For ZnBeS2 (P3m1), we search for the strain along [0001] under uniaxial stress that gives a transverse strain of 0.231 % within 0.050 %. The calculations use SevenNet-0 in SevenNet 0.13.0. The available settings are -2, -1, +1 and +2 %, and no others.

A first calculation at −2 % gives 0.519 %.

So far the result is too high, and a crystal that is stretched in one direction usually shrinks across it. The search therefore continues with −1 % and obtains 0.254 %. The result meets the target within the tolerance, and the search stops after two runs.